Among 15 crystals of the Cu3Au type that contain silver, we search for one whose maximum zone-centre phonon frequency without LO shift is 198.2 cm⁻¹ within 4.0 cm⁻¹. The candidates are calculated one by one with EAM, using LAMMPS 22 Jul 2025. The candidates and their bulk modulus, as known from earlier calculations, are these:

```
candidate  bulk modulus (GPa)
FeAg3                  131.74
CuAg3                  119.03
AgPt3                  257.76
Cu3Ag                  145.66
Ag3Au                  112.80
Ti3Ag                  100.85
CoAg3                  126.11
AgAu3                  156.03
MgAg3                   84.43
Ag3Pt                  141.29
Al3Ag                   96.14
Ag3Pd                  112.00
TiAg3                  109.36
NiAg3                  118.35
AlAg3                   95.91
```

In crystals of the Cu3Au type that contain silver, as earlier results show, the maximum zone-centre phonon frequency without LO shift mostly decreases as the bulk modulus becomes higher. This served as our guide in the search.

We start with Ag3Pt, which gives 192.7 cm⁻¹.

The result is below the target. We therefore pick CoAg3, whose bulk modulus is lower at 126.11 GPa, and obtain 200.4 cm⁻¹.

This is the crystal we were looking for, so the search ends here.